Search among crystals that contain magnesium for a target Debye temperature

Among 8 crystals that contain magnesium, the one with a Debye temperature of 305.8 K, within 10.0 K, is sought. The Debye temperature is calculated with MACE-MPA-0 in MACE 0.3.16 for one candidate at a time.

Before the search, the mean atomic mass of each candidate is already available, as shown in the following table.

```
candidate         mean atomic mass (u)
Mg2WMoH4O10 (P1)                  27.4
YMg2PO6 (Cc)                      26.4
MgZn4S5 (I-4m2)                   44.6
MgZn2Se3 (P3m1)                   65.3
Mg2FeB6 (C2/m)                    18.8
SrCaMg4 (P6_3mc)                  37.5
Ca2MgO3 (P-3m1)                   25.4
Mg4Zn3O7 (R3m)                    29.0
```

Earlier results for crystals that contain magnesium show that those with a higher mean atomic mass mostly have a lower Debye temperature. This is used to guide the choice of candidates.

A first calculation is made for Mg2FeB6, yielding 925.6 K.

The last result exceeds the target. A candidate with a higher mean atomic mass is therefore calculated: MgZn2Se3 (65.3 u), which yields 257.9 K.

The last result falls short of the target. A candidate with a lower mean atomic mass is therefore calculated: SrCaMg4 (37.5 u), which yields 304.1 K.

This is within the tolerance around the target of 305.8 K, so this crystal is the one sought. The search is ended after three runs.